# Lattice parameter b across crystals of space group Pm: locating a match

Here 14 crystals of space group Pm are searched for a lattice parameter b of 3.680 Å, within 0.040 Å. MS2 runs in GPAW 26.7.0 take them one after another.

Candidates with their known mean atomic mass:

```
candidate    mean atomic mass (u)
Ni3RuSi2Ge2                 59.82
Ni2Pt2Si3Ge                 83.05
TaNb2PdSi4                  73.19
Zn5HgS6                     59.99
Ni3PdSi2Ge2                 60.49
Ni2Ir2Si3Ge                 82.34
Al2GaInAs3P                 61.78
GaInSbAs                    95.31
Si5Ge3C4                    33.86
CoNi3Si2Ge2                 54.56
Cd5HgS6                     79.58
Ga3In3As5N                  78.52
Ni3PtSi4                    60.44
Ni3IrSi2Ge2                 71.22
```

Earlier results for crystals of space group Pm show that a higher mean atomic mass mostly goes with a larger lattice parameter b. This guides the choice.

To begin, CoNi3Si2Ge2 was calculated. It gives 3.346 Å.

To bring the value up, the next candidate has a higher mean atomic mass: Ni3IrSi2Ge2 (71.22 u). It returns 3.393 Å.

Below target, so Ni2Ir2Si3Ge is chosen for its higher mean atomic mass of 82.34 u. It yields 3.468 Å.

Too low. A crystal with a higher mean atomic mass comes next: GaInSbAs, at 95.31 u. It gives 4.311 Å.

The last two points suggest, on a straight line, a mean atomic mass of about 85.60 u. With 83.05 u, Ni2Pt2Si3Ge is the closest remaining choice, giving 3.508 Å.

In total, five runs were made. Following the rule that guided the search, the results point to a mean atomic mass between 83.05 u and 95.31 u. No untried candidate has a mean atomic mass there. The closest one was Ni2Pt2Si3Ge, at 3.508 Å. This ends the search without a match.